# Finding the biaxial strain in the (0001) plane that gives Y2C (R-3m) a chosen mean nearest-neighbour distance

What biaxial strain in the (0001) plane gives Y2C (R-3m) a mean nearest-neighbour distance of 2.4529 Å, within 0.0030 Å? PBEsol calculations in the unnamed plane-wave code provide the answer. The choice is limited to 0, +1.5, +3 and +4.5 %, since runs are possible only there.

Starting at +4.5 %, the value is 2.5145 Å. The value so far is too high. Since stretching a crystal usually moves its atoms apart, the next setting is +1.5 %, which gives 2.4734 Å. The last two runs, joined by a straight line, point to about 0.0 %. At 0 %, the nearest available setting, the value is 2.4530 Å. This meets the target of 2.4529 Å within the tolerance after three runs.

Below, each run appears in the order in which it was made.

| strain (%) | mean nearest-neighbour distance (Å) |
|---|---|
| 4.5 | 2.5145 |
| 1.5 | 2.4734 |
| 0 | 2.4530 |